Candidates are 17 crystals that contain gallium. Want elastic constant C33 at 417.9 GPa, within 20.0 GPa. PET-MAD-S 1.6 in UPET, one at a time.

Earlier calculations give the volume per atom of each candidate. They are listed below.

| candidate | volume per atom (Å³) |
|---|---|
| GaAlSb2 (P-4m2) | 29.2 |
| Ga2SbF (R-3m) | 18.3 |
| AlGa4N5 (R3m) | 11.2 |
| GaIn2Sb2As (P3m1) | 30.8 |
| GaCu2 (I4/mmm) | 12.5 |
| AlGa2In2As5 (R3m) | 25.1 |
| HfGaP2F (P-6m2) | 18.8 |
| Rb4VGaF12 (P-3m1) | 16.4 |
| La2ZnGaAg4 (R-3m) | 21.7 |
| Rb4TaGaF12 (P-3m1) | 17.0 |
| AlGaIn2Sb4 (P3m1) | 32.1 |
| AlGa3Bi2As2 (P3m1) | 27.3 |
| GaInBi2 (P3m1) | 35.3 |
| GaAlP2 (P3m1) | 20.4 |
| Al2Ga5N7 (R-3m) | 9.1 |
| YAlGa2N4 (P-42m) | 12.7 |
| GaB2P3 (P3m1) | 14.3 |

We pick using a trend seen before in crystals that contain gallium. Those with a larger volume per atom mostly have a lower elastic constant C33. The trend is not assumed beyond crystals that contain gallium.

First candidate: GaCu2. Elastic constant C33: 164.1 GPa.

This is below the target, so a crystal with a smaller volume per atom is next: Al2Ga5N7, with 9.1 Å³. It gives 578.0 GPa.

Linear estimate: volume per atom near 10.4 Å³. Nearest remaining candidate is AlGa4N5, at 11.2 Å³. Got 416.2 GPa.

The crystal we looked for is found. The search ends.